Search among crystals that contain cadmium for a given mean nearest-neighbour distance

Problem: which of 9 crystals that contain cadmium has a mean nearest-neighbour distance of 2.00 Å, within 0.03 Å? The mean nearest-neighbour distance is calculated with MACE-MPA-0+D3(BJ) in MACE, one candidate at a time.

The candidates, with their known mean atomic mass:

| candidate | mean atomic mass (u) |
|---|---|
| Cd5Hg3Te6SeS (P1) | 127.53 |
| CdSe (wurtzite) | 95.69 |
| CdSe2 (Pa-3) | 90.12 |
| Cd3SiO5 (P4/nmm) | 49.48 |
| Zn2CdHgSe3S (Pm) | 89.09 |
| HgCdSe2 (Cm) | 117.74 |
| Zn4CdTeSe4 (Imm2) | 81.74 |
| Y2CdS4 (spinel) | 59.78 |
| CdSiO3 (R32) | 37.70 |

For crystals that contain cadmium, earlier results indicate that the mean nearest-neighbour distance is mostly larger where the mean atomic mass is higher. The choice of candidates follows this trend.

For CdSiO3, the first candidate, the calculated mean nearest-neighbour distance is 1.90 Å. To raise the result, Y2CdS4 is taken next, with a higher mean atomic mass of 59.78 u. It gives 2.61 Å. Fitting a straight line to the last two results gives a mean atomic mass of roughly 40.81 u. Of those left, Cd3SiO5 (49.48 u) is nearest, and its value is 1.91 Å. The search ends without a match. From the results so far and the rule that guided the search, the wanted crystal should have a mean atomic mass between 49.48 u and 59.78 u, but none of the untried candidates falls in that interval. The closest result was that of Cd3SiO5, at 1.91 Å.